For Zn5CdO6 (R3), we search for the share of Zn replaced by Mg that gives a band gap of 0.412 eV, with a tolerance of 0.100 eV. The calculations use PBEsol in VASP. Runs can only be done at the following settings: 0, 20, 60, 80 and 100 %.

At 60 %, our first calculation gives 1.584 eV. Too high so far. To see which way the value moves, we try 80 % and get 1.943 eV. We moved away from the target, so the next run is at 0 %, on the other side. It gives 0.395 eV. This is within the tolerance of the target, so the search stops here.